### Dependence of the band gap of TiSnPb2O6 (P4mm) on strain along [100] under uniaxial stress

The aim is the strain along [100] under uniaxial stress giving TiSnPb2O6 (P4mm) a band gap of 2.20 eV, within 0.01 eV, found by PBEsol calculations in VASP 6.6.1. Results are available solely for -3, -2, -1 and 0 %.

The first run, at -3 %, gives 2.13 eV.

A value below the target at the outermost setting leaves settings on one side only. The next, -1 %, yields 2.20 eV.

This is within the tolerance of the target, and the search ends.